This search covers 12 crystals of three elements and targets a minimum direct gap of 2.70 eV within 0.10 eV. The minimum direct gap is calculated for each candidate in turn, with LDA in PySCF 2.15.1. Before the calculations, the structures were relaxed using PBE.

For all candidates, the mean atomic mass is known in advance:

<table>
<tr><th>candidate</th><th>mean atomic mass (u)</th></tr>
<tr><td>Ge2SnTe3 (Cm)</td><td>107.8</td></tr>
<tr><td>HfGeO4 (P-4m2)</td><td>52.5</td></tr>
<tr><td>AlAgSe2 (I-42d)</td><td>73.2</td></tr>
<tr><td>PbAs2S4 (Pnma)</td><td>69.3</td></tr>
<tr><td>LaAlO3 (I4/mcm)</td><td>42.8</td></tr>
<tr><td>RbGeI3 (cubic perovskite)</td><td>107.8</td></tr>
<tr><td>PbTiO3 (Amm2)</td><td>60.6</td></tr>
<tr><td>Sn2SeS (Pmn2_1)</td><td>87.1</td></tr>
<tr><td>RbClO3 (R3m)</td><td>33.8</td></tr>
<tr><td>TaAsO4 (Cmmm)</td><td>53.3</td></tr>
<tr><td>CsGeCl3 (R3m)</td><td>62.4</td></tr>
<tr><td>ZnCd3Se4 (P-43m)</td><td>89.8</td></tr>
</table>

We are guided by a trend from earlier results for crystals of three elements: a higher mean atomic mass mostly comes with a smaller minimum direct gap.

The first candidate is Ge2SnTe3, with a minimum direct gap of 0.49 eV.

The value is too low, and AlAgSe2, having a lower mean atomic mass of 73.2 u, is therefore examined. It gives 0.75 eV.

Since the value falls short, we try LaAlO3, whose mean atomic mass is lower at 42.8 u. It gives 3.41 eV.

A straight line through the last two results puts the target at a mean atomic mass of about 50.9 u. The closest remaining candidate is HfGeO4 (52.5 u), which gives 0.88 eV.

After four runs, the search ends without a match. The results so far, together with the rule guiding the search, place the wanted mean atomic mass between 42.8 u and 52.5 u, but none of the untried candidates falls in that range. The closest result was that of LaAlO3, at 3.41 eV.